For Al2O3 (R-3c) we ask which biaxial strain in the (0001) plane gives an in-plane stress of 4.345 GPa within 0.800 GPa. The answer comes from a series of PET-OMat-S calculations carried out in UPET. Keep in mind that runs are possible only at -1.5, -0.75, +0.75 and +1.5 %.

The starting run at +1.5 % comes out at 7.742 GPa. The value so far is too high. Since more stretching needs more tensile stress, the next run uses -0.75 %, which gives -4.163 GPa. A linear estimate from the last two runs puts the target near +0.86 %. We run at +0.75 %, the closest available setting, and get 3.974 GPa. This is close enough to 4.345 GPa, so the search is complete after three runs.